**Locating a target lattice parameter b among crystals of space group P2/m**

The task is to pick, from 11 crystals of space group P2/m, a crystal with a lattice parameter b of 3.49 Å within 0.04 Å. We calculate the lattice parameter b with rev-vdW-DF2 in CP2K, one candidate at a time.

Below we list the mean atomic mass of all candidates, which is already known.

| candidate | mean atomic mass (u) |
|---|---|
| ScTaBi2Cl2 | 119.1 |
| ZrPtSe2S2 | 84.7 |
| ZrHf3S8 | 73.6 |
| TiPtSe2S2 | 77.5 |
| TaSnS4 | 71.3 |
| WSnTe4 | 135.5 |
| HfPtSe4 | 114.9 |
| InCuAu2Sn4 | 130.9 |
| HfPtSe2S2 | 99.3 |
| Sn4Te2SeS | 105.1 |
| ZrTaS4 | 66.7 |

In earlier results for crystals of space group P2/m, the mean atomic mass and the lattice parameter b mostly rise together, those with a higher mean atomic mass having a larger lattice parameter b. We follow this trend in choosing.

For Sn4Te2SeS, the first candidate, the result is 4.40 Å. Being above the target, this points to a lower mean atomic mass, so we try ZrTaS4 at 66.7 u. It yields 3.47 Å. This is the crystal we wanted, and the search ended after two runs.